This search aimed to find the pressure that brings the lattice parameter c of AlGa2P2N (Imm2) to 14.809 Å, within 0.100 Å. All runs used SevenNet-0 in SevenNet. Calculations could be set up at 0, 5, 10 and 20 GPa and at no other settings.

Starting at 0 GPa, we obtained 15.523 Å.

Because pressure usually shortens the lattice parameters and the last result was too high, the next setting followed directly: 10 GPa. Its run gave 14.875 Å. That result met the target of 14.809 Å, and no further runs were made.